**Matching a wanted maximum instantaneous d-shell moment within a set of crystals of three elements**

Among 14 crystals of three elements, we look for one with a maximum instantaneous d-shell moment of 2.19 μB, to within 0.08 μB. Each candidate is calculated in turn with PBEsol+DMFT, using w2dynamics 1.1.5 on the bands of Quantum ESPRESSO 7.5. The crystal structures were relaxed beforehand with r2SCAN. DMFT describes the paramagnet at 600 K.

Earlier calculations give the maximum lasting d-shell moment of each candidate, as listed below.

| candidate | structure | max. lasting moment of a d shell (μB) |
|---|---|---|
| Ti2TaSi6 | C222 | 0.09 |
| NiIrSi4 | P4/mmm | 0.00 |
| NiPdGe | P4/nmm | 0.02 |
| FeNi2Pt | P4/mmm | 2.70 |
| RuGeO4 | Cmmm | 1.70 |
| HfNiGe | P6_3mc | 0.01 |
| Nb2Al3Ir | P6_3/mmc | 0.09 |
| GaNi5P | P4/mmm | 0.04 |
| ScFeCo | Imma | 1.33 |
| MgVN2 | P6_3/mmc | 0.44 |
| Hf5TiSi4 | P4/m | 0.34 |
| Mn4C3O | R-3m | 2.90 |
| Nb2AlC | R-3m | 0.10 |
| NiWS4 | P2/c | 0.14 |

Among crystals of three elements, a larger maximum lasting d-shell moment has mostly gone with a larger maximum instantaneous d-shell moment in earlier results. We use this to decide which candidate to try.

1. Our first choice is Nb2AlC. The result is 1.70 μB.
2. Too low. The next candidate, MgVN2, has a larger maximum lasting d-shell moment of 0.44 μB and gives 1.68 μB.
3. With MgVN2, the value went the wrong way despite the rule of thumb. Evidently the maximum lasting d-shell moment is not the only factor, and the search goes on. We are below the target, so we move to a larger maximum lasting d-shell moment and take ScFeCo (1.33 μB). The result is 2.15 μB.

This is the crystal we were looking for, and the search ends here.